# Finding the biaxial strain in the (100) plane that gives KMgAs (P4/nmm) the wanted minimum direct gap

The task here is to find the biaxial strain in the (100) plane at which KMgAs (P4/nmm) has a minimum direct gap of 1.003 eV, allowing 0.020 eV either way. The calculations use LDA in GPAW 26.7.0. The crystal structures used here had already been relaxed with PBE. The settings at which I am able to carry out runs are -3, -1.5, 0, +1.5 and +3 %.

My first run is at +3 %. The result is 0.664 eV. My first run used a setting at the end of the range, and its value came out too low. Only settings on one side remain, so I try 0 % next, which gives 0.952 eV. The direction was right and the step too small. At -3 %, further on, the value is 1.054 eV. The linear estimate from the last two runs puts the target at about -1.5 %. The nearest setting I can use is -1.5 %, and there I get 1.009 eV. The result is close enough to the target, so I end the search after four runs.